We determine the strain along [010] under uniaxial stress at which the volume per atom of CdSnSbBr (Pmmn) reaches 27.448 Å³, within 0.010 Å³, using PBEsol calculations in VASP. Calculations are available only at -1.5, -0.75, 0, +0.75 and +1.5 %.

At +0.75 %, the first calculation yields 27.396 Å³. The value so far is too low. Since stretching a crystal usually gives it more volume, the next run used +1.5 %, which gave 27.443 Å³. With this, the search for 27.448 Å³ is complete after two runs.